Aim: find among 12 films that contain arsenic one whose electron affinity is 4.297 eV, within 0.070 eV. Candidates are run one by one with LDA in the unnamed plane-wave code.

The table below gives the band gap of every candidate, taken from earlier calculations.

| candidate | crystal structure | film | band gap (eV) |
|---|---|---|---|
| Ga2In3As2P3(010) | Imm2 | 4.0 Å | 1.24 |
| AlGaBiAs(11-20) | R3m | 10.5 Å | 0.28 |
| Ga5AsP2N2(11-20) | R3m | 5.4 Å | 0.68 |
| In3AsP2(11-20) | P3m1 | 6.2 Å | 0.40 |
| In3Sb2As(110) | – | 14 Å, As at the surface | 0.39 |
| Al2Ga2As3P(11-20) | R3m | 5.9 Å | 0.20 |
| Ga2AsP(11-20) | R3m | 3.9 Å | 1.57 |
| Ga2BiAs(11-20) | R3m | 8.4 Å | 0.51 |
| Ga3AsP2(11-20) | P3m1 | 5.8 Å | 0.18 |
| GaInSbAs(11-20) | R3m | 8.5 Å | 0.74 |
| AlAs(10-10) | wurtzite | 3.5 Å | 2.42 |
| NaYAsBr(11-20) | R3m | 4.1 Å | 1.37 |

For films that contain arsenic, earlier data show a smaller electron affinity mostly accompanying a larger band gap. That trend informs which candidate comes next. Starting with NaYAsBr(11-20): 3.093 eV. Since that is too low, Ga3AsP2(11-20) is run next for its smaller band gap (0.18 eV). It gives 5.242 eV. The last two results, joined by a straight line, point to a band gap of about 0.70 eV. Running Ga5AsP2N2(11-20) (0.68 eV), the nearest remaining, gives 4.709 eV. A straight line through the last two results puts the target at a band gap of about 1.07 eV. Of those left, Ga2In3As2P3(010) (1.24 eV) is nearest, and it gives 4.050 eV. The value falls short, so we pick GaInSbAs(11-20), with a smaller band gap of 0.74 eV. Result: 4.191 eV. Left the search there after five runs. On present results and the search rule, the wanted band gap lies between 0.68 eV and 0.74 eV, but no candidate left untried comes within those bounds. The nearest miss was GaInSbAs(11-20) at 4.191 eV.